For BaAl4 (I4/mmm), the biaxial strain in the (001) plane is sought that brings the density to 3.425 g/cm³, within 0.008 g/cm³, using SevenNet-l3i5 calculations in SevenNet. No setting other than 0, +1.5, +3 and +4.5 % can be run.

The search starts at +4.5 %, which gives 3.263 g/cm³. So far the result is too low. Because stretching a crystal usually lowers its density, the search moves to +1.5 %. The result there is 3.369 g/cm³.

By a linear estimate the target lies at about −0.1 %. The run at 0 %, the nearest setting, gives 3.425 g/cm³. This matches the target within the tolerance. The search ends here, after three runs.